We look for the biaxial strain in the (0001) plane that brings the density of Cs2O (R-3m) to 4.734 g/cm³ (tolerance 0.010 g/cm³), using PBEsol in Quantum ESPRESSO 7.5. Runs are possible only at -1.5, 0, +1.5 and +3 %.

The first try uses 0 % and yields 4.665 g/cm³.

Because stretching a crystal usually lowers its density, a value that is too low calls for a step toward -1.5 %. That run yields 4.732 g/cm³.

This meets the target of 4.734 g/cm³ within the tolerance, and the search stops.